The in-plane stress of ZnCd2HgSe4 (Cm) as a function of biaxial strain in the (001) plane

Target: an in-plane stress of -1.3 GPa for ZnCd2HgSe4 (Cm), within 0.1 GPa. Setting: biaxial strain in the (001) plane. Method: PET-OMat-S in UPET. Calculations are available only at -2, -1, +1 and +2 %.

At -1 %, the result is -0.6 GPa. The value so far is too high. Since more stretching needs more tensile stress, the next run uses -2 %. It gives -1.2 GPa. The result lies within the tolerance. The search ends after two runs.